Among 11 crystals that contain oxygen, we look for one with a density of 8.58 g/cm³, within 0.10 g/cm³. Each candidate is calculated in turn, using r2SCAN+D3(BJ) in VASP.

The table below gives the known mean atomic mass of each candidate.

```
candidate	structure	mean atomic mass (u)
H4C9N2O	C2/m	9.8
CuO2	R-3m	31.8
ZnSnO2	P2_1/m	54.0
MgZrO3	P4mm	32.7
MgSnO2	P4/nmm	43.8
CaAs2O6	P-31m	31.8
SnO	Pmn2_1	67.4
Hg2GeSnO5	P3m1	74.7
CuAs2O4	P4_2/mbc	39.6
Cu2O	Pn-3m	47.7
GeO2	P6_222	34.9
```

In earlier results for crystals that contain oxygen, candidates with a higher mean atomic mass have mostly had a higher density, which points the search in a useful direction.

1. The first candidate is CuAs2O4, with a density of 4.56 g/cm³.
2. To bring the value up, we pick Hg2GeSnO5, whose mean atomic mass of 74.7 u is higher. This yields 8.54 g/cm³.

This is the crystal we were looking for, and the search ends here.